**Which share of Se replaced by S gives HfSnTe2Se2 (single layer) the mean nearest-neighbour distance I want**

To find the share of Se replaced by S at which the mean nearest-neighbour distance of HfSnTe2Se2 (single layer) comes to 2.6756 Å, give or take 0.0006 Å, I did a series of PET-OMat-S runs in UPET. I have 0, 25, 50, 75 and 100 % to choose from when setting up runs, and nothing in between.

The first run, at 25 %, gives 2.7207 Å.

That is too high, and one run does not show which way to go, so I tried 50 %. It gives 2.7096 Å.

That step went the right way but not far enough, so I went further, to 75 %. It gives 2.6768 Å.

Not far enough yet, so the next run is further along at 100 %, which gives 2.6754 Å.

That is within the tolerance, so the search ends here.

I have put every run from the steps above into the following table, in the order they were made.

| share replaced (%) | mean nearest-neighbour distance (Å) |
|---|---|
| 25 | 2.7207 |
| 50 | 2.7096 |
| 75 | 2.6768 |
| 100 | 2.6754 |